### A numerical search through sulfur-doped crystals for a wanted change in volume per atom

Which of 12 sulfur-doped crystals has a change in volume per atom of 3.852 %, within 0.200 %? I calculate the change in volume per atom candidate by candidate with r2SCAN in VASP.

The table below lists the distance to the site's neighbours of each candidate, taken from earlier calculations.

```
candidate    crystal structure                     defect  mean distance to neighbours (Å)
Al2AsP                    P3m1  S-doped, cell of 48 atoms                           2.4530
LiHF2                     R-3m  S-doped, cell of 32 atoms                           1.4362
Si5GeN8                   R-3m  S-doped, cell of 28 atoms                           2.1728
MgCr5Se8                 F-43m  S-doped, cell of 28 atoms                           2.4481
Ga3CuAs2Te2              P-4m2  S-doped, cell of 32 atoms                           2.4955
InN                  rock salt  S-doped, cell of 32 atoms                           2.5307
Al3GaIn2N6                P3m1  S-doped, cell of 36 atoms                           2.3041
TiN                  rock salt  S-doped, cell of 32 atoms                           2.3373
ZrOsP                    P-62m  S-doped, cell of 27 atoms                           2.5846
SrCl2                 fluorite  S-doped, cell of 24 atoms                           3.0485
VC                   rock salt  S-doped, cell of 32 atoms                           2.3096
Al3CuAs2Se2              P-4m2  S-doped, cell of 32 atoms                           2.4375
```

In earlier results for sulfur-doped crystals, the ones with a larger distance to the site's neighbours have mostly shown a smaller change in volume per atom. This guides which candidate I try next.

Run 1: S-doped Al3CuAs2Se2, with a change in volume per atom of −0.742 %. Too low. The next candidate has a smaller distance to the site's neighbours: S-doped Si5GeN8 (2.1728 Å). The result is 5.289 %. The linear estimate points to a distance to the site's neighbours of about 2.2359 Å. I take S-doped Al3GaIn2N6, whose distance to the site's neighbours of 2.3041 Å is nearest among the remaining ones, and get 3.922 %. With this crystal the target is met, and I end the search after three runs.